The volume per atom of ScAlN2 (P4/mmm) was to be brought to 10.50 Å³, within 0.03 Å³, by choice of the biaxial strain in the (110) plane. The runs used PBE in VASP. Only the settings -2, -1, 0, +1 and +2 % were available for the runs.

The first run, at 0 %, gave 10.20 Å³. The result up to this point was too low, and stretching a crystal usually gives it more volume. The search therefore went on with +2 %, which gave 10.49 Å³. This met the target of 10.50 Å³: at +2 %, the value was 10.49 Å³, after two runs.